Which of 16 crystals of space group R3 has a volume per atom of 14.96 Å³, within 0.60 Å³? The volume per atom is calculated for one candidate at a time with PBE in GPAW 26.7.0.

As a guide, the known values of the mean atomic mass are listed below for each candidate.

\begin{tabular}{lr}
\hline
candidate & mean atomic mass (u) \\
\hline
Ge5Sn3 & 90 \\
Si5SnC6 & 28 \\
MnSnS3 & 54 \\
Si3C & 24 \\
YAl2InO6 & 35 \\
LaTaPb2O6 & 83 \\
YScAlInO6 & 37 \\
Ru4SiPb3 & 132 \\
Fe4Te7S & 96 \\
MnSnTe3 & 111 \\
Zn2GeSnS6 & 51 \\
Hf3W3BiSb & 177 \\
Ti3V3GaGe & 55 \\
Ru4Si3Ge & 70 \\
Sc2AlGaO6 & 28 \\
MnSnSe3 & 82 \\
\hline
\end{tabular}

Earlier results for crystals of space group R3 show a tendency for the volume per atom to be larger when the mean atomic mass is higher. This is used to guide the selection.

For Sc2AlGaO6, the first candidate, the volume per atom comes out as 10.58 Å³.

The value falls short of the target, so we turn to a higher mean atomic mass and calculate Ti3V3GaGe (55 u), which yields 14.94 Å³.

No further crystals need to be examined, since this one meets the target within the tolerance.